In this example we want to find the biaxial strain in the (0001) plane at which the band gap of Sc2P3H3O9 (P6_3/m) comes to 4.348 eV, within 0.009 eV. We answer this with calculations using LDA in SIESTA 5.4.2. Before these calculations, the crystal structures had already been relaxed with a different method, PBE. Only 0, +1.2, +2.4 and +3.6 % are available as settings for the runs, and any answer must be chosen from among them.

A first run at 0 % gives us 4.461 eV. Since the first run sat at the edge of the available settings and its value was too high, all remaining candidates lie on one side. Of these, +1.2 % comes next, and it gives 4.417 eV. If we draw a straight line through the two most recent results, it meets the target near +3.1 %. We therefore run at +3.6 %, the closest available setting, and get 4.328 eV. Since the results at +1.2 % and +3.6 % fall on either side of the target, we try +2.4 %, a setting between the two, and get 4.373 eV. No setting hits the target 4.348 eV within the tolerance. It lies between the results for +2.4 % and +3.6 %, two neighbouring settings, and +3.6 % is the nearer of them, with 4.328 eV. A straight line between those two results would meet the target at about +3.1 %.